**KHf2BiO6 (Pmm2): adjusting strain along [010] under uniaxial stress to reach a chosen band gap**

We look for the strain along [010] under uniaxial stress that gives KHf2BiO6 (Pmm2) a band gap of 3.923 eV, to within 0.009 eV, using r2SCAN in GPAW 26.7.0. The setup allows runs at -3, -1.5, 0, +1.5 and +3 % and at no other settings.

Starting point -3 %. Result: 3.945 eV.

Since the first run already uses an extreme setting and its value is too high, the search can only move one way. 0 % is next and gives 3.846 eV.

Since the results at -3 % and 0 % bracket the target, we try -1.5 %, which lies in between, and get 3.923 eV.

The value is close enough to 3.923 eV, so the search closes after three runs.